# Screening films that contain bismuth for a target value of minimum direct gap

Among 13 films that contain bismuth, we look for one whose minimum direct gap comes to 1.884 eV within 0.060 eV, calculating the minimum direct gap with PBE in GPAW for one candidate after another.

As a starting point, the following table lists the mean nearest-neighbour distance for each candidate, as known from earlier calculations.

```
candidate            crystal structure    film  mean nearest-neighbour distance (Å)
NaBiTeSe(11-20)                    R3m   8.7 Å                                2.825
Ga2BiSb(110)                     I-42d   4.5 Å                                2.680
BaLiBi(10-10)                    P-62m   7.3 Å                                3.201
Al3Ga3Bi2SbAs3(010)                 Cm   6.4 Å                                2.551
Na2Bi2TeS3(010)                     Cm   6.3 Å                                2.666
CdBiS2Br(100)                     C2/m  19.9 Å                                2.628
Ga2InBiAs2(11-20)                 P3m1   4.3 Å                                2.547
InBiO3(100)                       Pnma  12.2 Å                                2.169
NbSi2BiO8(100)                   I-4m2  10.3 Å                                1.742
ZrCoBi(110)               half-Heusler   4.4 Å                                2.444
Ba2AgAuBi2(11-20)                P-6m2   5.0 Å                                2.962
Bi2SeO2(101)                    I4/mmm   3.7 Å                                2.294
BiVO4(110)                    I4_1/amd   5.2 Å                                1.809
```

Earlier results for films that contain bismuth show that those with a larger mean nearest-neighbour distance mostly have a smaller minimum direct gap. This guides the choice among the candidates. The search starts with CdBiS2Br(100), and the result is 0.774 eV. The value is below the target, and the next candidate is therefore InBiO3(100), whose mean nearest-neighbour distance of 2.169 Å is smaller. Its result is 1.957 eV. The last two results, read as a straight line, place the target at a mean nearest-neighbour distance of about 2.197 Å. This points to Bi2SeO2(101), the nearest of the remaining candidates at 2.294 Å, which gives 1.912 eV. The value lies within the tolerance, so this is the crystal the search was meant to find.